For SiTeO4 (Cmmm), the task is to locate the pressure that gives a lattice parameter c of 2.905 Å, with a tolerance of 0.005 Å. The runs are done with PBE in VASP. It is worth keeping in mind that the runs are limited to a fixed set of settings, namely 0, 5, 10, 15 and 20 GPa.

A first calculation at 10 GPa yields 2.930 Å. Our current result is too high. We know from physics that pressure usually shortens the lattice parameters. This points to 15 GPa as the next setting, and the calculation gives 2.905 Å. Since this lies within the tolerance, no further runs are needed. In total the search took two runs.